The minimum direct gap of crystals of space group P4_2/mnm: a search for a given value

Of 14 crystals of space group P4_2/mnm, the aim was to identify one with a minimum direct gap of 7.070 eV, to within 0.100 eV. The minimum direct gap was obtained with PBEsol in FLEUR MaX-R8.1, candidate by candidate. The structures used here had previously been relaxed with r2SCAN.

The following table lists the known mean atomic mass of each candidate.

| candidate | mean atomic mass (u) |
|---|---|
| ZnO | 41 |
| AlSb | 74 |
| Ga3Fe | 66 |
| InP | 73 |
| ZrO2 | 41 |
| Ga3Ru | 78 |
| Ta2ZnO6 | 58 |
| AlAs | 51 |
| TiO2 | 27 |
| AlN | 20 |
| GaN | 42 |
| AlP | 29 |
| MgSe | 52 |
| BeO | 13 |

Among crystals of space group P4_2/mnm, earlier results had shown that a higher mean atomic mass was mostly accompanied by a smaller minimum direct gap. I used this to choose the next candidate.

1. For the first candidate, GaN, the calculation gave a minimum direct gap of 1.871 eV.
2. To bring the value up, the search moved to a lower mean atomic mass: BeO, with 13 u, gave 7.104 eV.

With this result the crystal being looked for had been found, after two runs.